The aim is to find the pressure at which the band gap of Sn2SeS (Pmn2_1) reaches 0.59 eV, within 0.03 eV. Calculations with r2SCAN+rVV10 in the unnamed plane-wave code are used. Only the settings 0, 2, 4 and 6 GPa are accessible to the calculations.

The first run, at 0 GPa, gives 0.88 eV. With the value of the first run too high at the extreme setting, the search can proceed in one direction only. It continues with 2 GPa, giving 0.76 eV. By linear estimate from the last two runs, the target lies at about 4.8 GPa. The run at 4 GPa, the nearest setting available, gives 0.57 eV. This is within tolerance of the target, 0.59 eV, and the search ends after three runs.

All runs described above, in the order performed:

| pressure (GPa) | band gap (eV) |
|---|---|
| 0 | 0.88 |
| 2 | 0.76 |
| 4 | 0.57 |